### Adjusting the density of AuPd (R-3m) by varying the biaxial strain in the (0001) plane

For AuPd (R-3m), the biaxial strain in the (0001) plane is to be found at which the density comes to 15.79 g/cm³ ± 0.02 g/cm³. Each setting is calculated with EAM in LAMMPS. Within this protocol, a run can be made at each of 0, +0.75, +1.5 and +2.25 %, and at no setting outside this list.

We begin at 0 %, which yields 15.90 g/cm³. The value so far is too high. Since stretching a crystal usually lowers its density, the next run moves to +1.5 %, which gives 15.70 g/cm³. The last two runs, joined by a straight line, point to roughly +0.83 %. The closest setting that can be used is +0.75 %, and it yields 15.80 g/cm³. That is within the tolerance, and no further run is needed.